### Share of In replaced by Ta needed to reach a target density in In (bcc)

The task is to find the share of In replaced by Ta at which In (bcc) has a density of 11.63 g/cm³, to within 0.50 g/cm³. The calculations use PBEsol in the unnamed code. Calculations are available only at the following settings: 0, 37.5, 50, 87.5 and 100 %.

At 0 %, the starting point, the result is 7.41 g/cm³. Run one used an extreme setting and fell short of the target. With only one direction left to try, 50 % came next and gave 12.99 g/cm³.

A linear estimate from the last two results puts the target near 38 %. We run the closest available setting, 37.5 %, and obtain 11.77 g/cm³. Since this lies within the tolerance, the search is finished.

Each run mentioned above appears in the table below, listed in the order of execution.

```
share replaced (%)  density (g/cm³)
0                              7.41
50                            12.99
37.5                          11.77
```